For AlGaO3 (R3c), the strain along [0001] under uniaxial stress is adjusted until the band gap comes to 3.935 eV, within 0.007 eV. The band gap is calculated with PBE+D3(BJ) in GPAW. Before these calculations, all structures had been relaxed with PBEsol. Runs are available only at 0, +0.8, +1.6 and +2.4 %.

At 0 %, the first run gives 3.972 eV. The starting setting was the most extreme one available. Its value exceeded the target. Settings on the far side do not exist, so the search moved the other way. With +1.6 %, the value is 3.884 eV. A linear estimate from the last two runs puts the target near +0.67 %. The closest setting is +0.8 %, which gives 3.932 eV. The target is met at +0.8 %, with 3.932 eV.